### Candidates from crystals of two elements for a required Debye temperature

Search over 10 crystals of two elements for a Debye temperature of 374.28 K, to within 9.00 K. Calculations: SevenNet-l3i5 in SevenNet 0.13.0, one crystal at a time. Mean nearest-neighbour distance for each candidate, from earlier calculations:

```
candidate    structure  mean nearest-neighbour distance (Å)
ScIn3       Cu3Au type                               3.2077
Ni2Pd            P-6m2                               2.5330
CaSn3       Cu3Au type                               3.3789
NbN          rock salt                               2.2264
IrRu11            Pmm2                               2.6667
Hf5Se4            I4/m                               2.7589
AuPt7            Fm-3m                               2.8262
InAs       zinc blende                               2.6811
AlN          rock salt                               2.0318
InP           wurtzite                               2.5761
```

Within crystals of two elements, earlier results suggest that a larger mean nearest-neighbour distance mostly means a lower Debye temperature. Candidates picked with that in mind.

The first crystal calculated is AuPt7, giving 210.54 K. The value is too low, so the next pick has a smaller mean nearest-neighbour distance. InP, with 2.5761 Å, gives 308.69 K. Linear estimate from the last two results: target near a mean nearest-neighbour distance of 2.4090 Å. Closest remaining candidate is Ni2Pd (2.5330 Å). Result: 357.78 K. Going to a smaller mean nearest-neighbour distance because the value is too low: NbN, mean nearest-neighbour distance 2.2264 Å, result 377.64 K. This crystal meets the target of 374.28 K. Search ended after four runs.